**Matching a target change in volume per atom within point defects in crystals that contain gallium**

The search covers 13 point defects in crystals that contain gallium for a change in volume per atom of 1.8 %, within 0.2 %. Each candidate is run separately with PBE+D3(BJ) in GPAW.

Earlier calculations already provide the distances to the site's neighbours of the candidates, shown here:

| candidate | crystal structure | defect | mean distance to neighbours (Å) |
|---|---|---|---|
| Ga3InTe2S2 | P3m1 | As-doped, cell of 32 atoms | 2.4468 |
| GaSBr | Pmmn | Se-doped, cell of 24 atoms | 2.4955 |
| Ga4In4Se7S | P3m1 | 8.33% Zn | 2.4476 |
| GaInS2 | R3m | Zn-doped, cell of 28 atoms | 2.4331 |
| Ga2TeSe | P-6m2 | 12.5% As | 2.4713 |
| GaS | P6_3/mmc | Ge-doped, +0.8% biaxial strain in the (0001) plane, cell of 32 atoms | 2.4500 |
| Ga6In2TeSe7 | P3m1 | 16.7% Sn | 2.8468 |
| Ga2Tl2TeSe3 | P3m1 | Hg-doped, cell of 32 atoms | 2.6793 |
| GaSbTe3 | R3m | 14.3% Pb | 3.1045 |
| GaIn3Se3S | P3m1 | 16.7% Cd | 2.5310 |
| Ga3InTe2Se2 | P3m1 | Ge-doped, cell of 32 atoms | 2.5868 |
| GaInTeSe | R3m | 14.3% Br | 2.7778 |
| Ga4SeS3 | Cm | Zn-doped, cell of 32 atoms | 2.4087 |

Among point defects in crystals that contain gallium, those whose distance to the site's neighbours is larger have mostly shown a larger change in volume per atom in earlier results. The search uses this as a guide. The first candidate, As-doped Ga3InTe2S2, gives -2.1 %. To go up, the next choice is GaSbTe3 with 14.3% Pb, whose distance to the site's neighbours of 3.1045 Å is larger. It gives 1.9 %. That matches the target of 1.8 %, so this is the crystal sought, found after two runs.